Which of 10 crystals of space group I-4m2 that contain selenium has an effective hole mass of 0.204 mₑ, within 0.020 mₑ? I calculate the effective hole mass with PBEsol in Quantum ESPRESSO 7.5, one candidate at a time.

The table gives the minimum direct gap of each candidate, taken from earlier calculations.

| candidate | minimum direct gap (eV) |
|---|---|
| Cd5TeSe4 | 0.34 |
| Be4CdSe5 | 2.22 |
| MgZn2Se2S | 1.83 |
| Zn3Se2S | 1.43 |
| Mg5SeS4 | 2.93 |
| Zn5SeS4 | 1.82 |
| MgCd4Se5 | 0.78 |
| Mg4CdSe3S2 | 1.97 |
| Zn2BeSeS2 | 2.33 |
| Cd5Se2S3 | 0.68 |

The choice follows what earlier results show for crystals of space group I-4m2 that contain selenium, namely that the effective hole mass tends to rise with the minimum direct gap.

I start with Zn2BeSeS2, which gives 0.370 mₑ. That is too high, so I take a crystal with a smaller minimum direct gap next: Zn5SeS4, whose minimum direct gap is 1.82 eV. It gives 0.354 mₑ. Above the target. A crystal with a smaller minimum direct gap comes next, Zn3Se2S with 1.43 eV, giving 0.273 mₑ. Too high, so I move to a smaller minimum direct gap and pick Cd5Se2S3 (0.68 eV). The result is 0.217 mₑ. This is the crystal I was looking for, so the search ends here.